You wanted to know what pressure brings the band gap of LiI (rock salt) to 5.246 eV, give or take 0.004 eV. I ran HSE06 calculations in PySCF 2.15.1 to find out. The crystal structures themselves come from an earlier relaxation with r2SCAN. I should mention that I'm limited to 0, 1, 2 and 3 GPa, and runs at any other setting aren't possible.

To begin with I did a run at 0 GPa and got 5.179 eV. The opening run took the setting at one limit of the range and fell short. Every remaining candidate therefore lay on one side, and 1 GPa came next, giving 5.246 eV. That falls within the tolerance, so no further runs were needed.